Of 11 sheets that contain molybdenum, one is sought whose minimum direct gap is 1.199 eV, within 0.030 eV. Runs use rev-vdW-DF2 in Quantum ESPRESSO 7.5, one candidate after another.

The table lists the mean nearest-neighbour distance for each candidate, taken from earlier calculations.

| candidate | form | mean nearest-neighbour distance (Å) |
|---|---|---|
| WMoSe4 | single layer | 2.538 |
| MoSeS | turned 180°, S over Se | 2.454 |
| MoS2 | 4 layers | 2.409 |
| Mo2Te3Se | single layer | 2.638 |
| WMoTeS3 | single layer | 2.463 |
| Mo2Se3S | 2 layers | 2.472 |
| Mo3TeSe5 | 2 layers | 2.556 |
| MoTeSe | turned 180°, Te over Se | 2.606 |
| WMoS4 | single layer | 2.411 |
| MoTe2 | turned 180°, Te over a hollow | 2.732 |
| Mo4Se7S | 2 layers | 2.490 |

Earlier results for sheets that contain molybdenum show that those with a larger mean nearest-neighbour distance mostly have a smaller minimum direct gap. This guides the choice here, though the rule is drawn from sheets that contain molybdenum only.

The first candidate is MoTe2, with a minimum direct gap of 1.084 eV. That is too low, so next comes a crystal with a smaller mean nearest-neighbour distance: Mo2Te3Se, at 2.638 Å. It gives 1.145 eV. Linear estimate from the last two results: a mean nearest-neighbour distance of about 2.555 Å. The closest remaining candidate is Mo3TeSe5, at 2.556 Å. It gives 1.205 eV. This is the crystal that was looked for, so the search ends here.